Which of 10 crystals that contain lead comes to a longitudinal speed of sound of 3.78 km/s, within 0.20 km/s, was determined through successive PET-OMAD-S+D3(BJ) calculations in UPET, one candidate per run.

Values of the mean nearest-neighbour distance from earlier calculations are available for all candidates and are given in the table.

| candidate | mean nearest-neighbour distance (Å) |
|---|---|
| Si5PbN8 (Pm) | 1.7600 |
| Si7PbC8 (Pm) | 1.8892 |
| ZrHf3Pb4S12 (Pm) | 2.5523 |
| SiGePbN4 (Pm) | 1.8662 |
| Cs4Pb4BrCl11 (Pm) | 2.9221 |
| CaMgPb2P4 (I-4) | 2.5766 |
| Zr3HfPb4S12 (Pm) | 2.5609 |
| ZrHfPb2S6 (Pmc2_1) | 2.5558 |
| Si5PbC6 (P31m) | 1.9011 |
| Cs2SnPbI6 (Pmc2_1) | 3.2190 |

Among crystals that contain lead, a larger mean nearest-neighbour distance has in earlier results mostly gone with a lower longitudinal speed of sound, which served as a guide in choosing the next candidate. The first candidate is Si7PbC8, whose longitudinal speed of sound comes out as 9.03 km/s. Since the value exceeds the target, the next candidate is Cs4Pb4BrCl11, whose mean nearest-neighbour distance is larger at 2.9221 Å. Its result is 2.59 km/s. From the last two results, a linear estimate points to a mean nearest-neighbour distance of about 2.7312 Å. Among the crystals not yet calculated, CaMgPb2P4 lies nearest, at 2.5766 Å, and gives 3.67 km/s. This crystal is therefore the one that was sought, and the search ended there.